Which of 10 crystals of three elements has an effective hole mass of 0.5 mₑ, within 0.1 mₑ? I calculate the effective hole mass with r2SCAN in the unnamed plane-wave code, one candidate at a time.

I list below the known band gap of the candidates, as obtained in earlier calculations.

```
candidate  structure  band gap (eV)
Mg2Nb2O7        C2/m            3.9
ThTi2O6         C2/m            3.4
Ba2Nb2O7        C2/m            4.8
ZnGeAs2        I-42d            0.6
Zr3HfS8        I-42m            1.3
Ag4SO          P-43m            1.1
AlIn4Sb5         R3m            0.3
CsCd4P3         R-3m            0.3
Si2SnO6         C222            4.0
Hf3Ti3N8        Imm2            1.1
```

Earlier results for crystals of three elements show that those with a larger band gap mostly have a larger effective hole mass. I use this to choose the next candidate.

The search begins with Si2SnO6. Its effective hole mass is 2.0 mₑ. Too high, so I move to a smaller band gap and pick Ag4SO (1.1 eV). The result is 0.5 mₑ. That matches the target of 0.5 mₑ within the tolerance, and I stop after two runs.